At which pressure does the lattice parameter c of In2TeSe (R3m) reach 24.328 Å, within 0.070 Å? PBE+D3(BJ) calculations in Quantum ESPRESSO 7.5 answer this. No setting other than 0, 2, 4 and 8 GPa can be run.

At 0 GPa, the first run yields 25.366 Å.

The current value is too high, and pressure usually shortens the lattice parameters. This points to 4 GPa as the next setting. It gives 24.291 Å.

This is within the tolerance, so the search ends.